Choosing among crystals that contain strontium to match a set formation energy

The question here is which of 14 crystals that contain strontium has a formation energy of -1.9436 eV/atom, to within 0.1000 eV/atom. We calculate the formation energy for one candidate at a time with LAK in VASP.

Below, each candidate is listed with its known mean atomic mass.

```
candidate          structure  mean atomic mass (u)
SrTiAl2O6                R32                 28.54
SrHfO3      cubic perovskite                 62.82
SrSe               rock salt                 83.30
BaSrHfTiO6             F-43m                 54.73
Sr2CaPbO              P4/mmm                 87.70
SrLiZrNbO6             F-43m                 37.47
BaSrCd2              Heusler                112.44
BaSrScSbO6                R3                 48.77
SrPbPBr                 Pmm2                101.42
Sr2HfPbO6              Fm-3m                 65.69
BaSrHf2O6             P4/mmm                 67.79
SrCaZr2O6             P4/mmm                 40.61
SrHfSe3     cubic perovskite                100.60
SrPtGe3                 I4mm                100.12
```

The choice is guided by earlier results for crystals that contain strontium, in which candidates with a higher mean atomic mass mostly have a higher formation energy.

The search begins with BaSrHfTiO6, giving -3.6086 eV/atom. The value falls short of the target, which points to a higher mean atomic mass. The next candidate is Sr2CaPbO, with 87.70 u, giving -1.6151 eV/atom. The last two results, taken on a straight line, reach the target at a mean atomic mass of approximately 82.27 u. The candidate closest to this value is SrSe (83.30 u), for which the result is -2.3069 eV/atom. The search has ended without a match. Going by the results so far and the rule that guided the search, the crystal we are after should have a mean atomic mass between 83.30 u and 87.70 u, but none of the untried candidates falls in that range. The nearest result was for Sr2CaPbO, at -1.6151 eV/atom.